For Cs2LiSbI6 (Fm-3m), we search for the pressure that brings the mean nearest-neighbour distance to 3.0942 Å. A result within 0.0100 Å counts as a match. The method is r2SCAN, and the program is the unnamed code. The runs are limited to 0, 1.5, 3 and 6 GPa.

The first run is at 0 GPa. It gives 3.2430 Å. The value so far is too high. We know that pressure usually brings the atoms closer together. So the next run used 3 GPa. It gave 3.0650 Å. The results at 0 GPa and 3 GPa are on either side of the target. We try 1.5 GPa, which lies between them. This gives 3.1367 Å. The settings 1.5 GPa and 3 GPa are neighbours. The target of 3.0942 Å lies between their results. Neither result is within the tolerance. The closest one is 3 GPa, with 3.0650 Å. A straight line between the two results reaches the target at about 2.4 GPa.